The density of TaWS4 (P-6m2) depends on the biaxial strain in the (0001) plane. The aim is a value of 7.46 g/cm³, within 0.03 g/cm³. The runs use LDA in SIESTA 5.4.2. Calculations are available only at -1.5, 0, +1.5 and +3 %.

The search starts at 0 %. The result is 7.83 g/cm³. A result that is too high calls for a change of setting. The change is chosen because stretching a crystal usually lowers its density. +1.5 % is taken next. It yields 7.63 g/cm³. A linear estimate from the last two runs puts the target near +2.8 %. The closest setting that can be used is +3 %. The run there gives 7.45 g/cm³. This value is close enough to the target. The search is complete.